Question: at which biaxial strain in the (111) plane does the volume per atom of CsCl (CsCl type) reach 35.15 Å³, within 0.06 Å³? I answer it with r2SCAN calculations in VASP. The settings available to me are -1.5, -0.75, 0, +0.75 and +1.5 %, and no others.

I start at +1.5 %, which gives 36.15 Å³. Stretching a crystal usually gives it more volume. With the current value too high, that points me to 0 %, and the run there gives 35.46 Å³. The linear estimate from the last two runs is about −0.67 %. Nearest setting available: −0.75 %. Result: 35.15 Å³. That is inside the tolerance, and I need no further runs.